Calculations with Stillinger-Weber, carried out in LAMMPS 22 Jul 2025 for one candidate after another, are used to find which of 13 crystals that contain tellurium has a density of 5.841 g/cm³ within 0.080 g/cm³. Each candidate's mean atomic mass is known beforehand and appears in the table below.

```
candidate       structure  mean atomic mass (u)
Zn6TeSe3S2             C2                    68
Zn3Cd3Te4Se2           Pm                   100
Zn2Cd3Te2S3            Cm                    82
Cd5Hg2Te6Se          Imm2                   129
CdTe               P6_422                   120
Zn4Cd8Te4Se3S5         P1                    86
Zn4Hg4Te5S3          P3m1                   112
Cd8Te3Se5            P3m1                   105
Zn4Te3S                Cm                    85
Zn3Te2Se             P3m1                    88
Hg4TeSeS2              P1                   134
Zn8TeSe2S5             Pm                    61
Cd3Te2S                Cm                   104
```

Within crystals that contain tellurium, earlier results show the density mostly rising as the mean atomic mass does, so that a higher mean atomic mass points to a higher density. This guides the selection.

1. Calculated first, Zn3Cd3Te4Se2 has a density of 5.737 g/cm³.
2. With the last value too low, Cd3Te2S is taken next, as its mean atomic mass (104 u) is higher. The calculation yields 5.629 g/cm³.
3. With Cd3Te2S, the result departs from the target rather than approaching it. This shows that the mean atomic mass is not all that matters, and the search continues. Being too low, the value points to a higher mean atomic mass. Accordingly, Zn4Hg4Te5S3 (112 u) is calculated next, giving 6.881 g/cm³.
4. The linear estimate from the last two results is a mean atomic mass of about 105 u. Closest to this among those left is Cd8Te3Se5 at 105 u, giving 5.813 g/cm³.

The crystal sought is therefore this one, found within the tolerance of the target after four runs.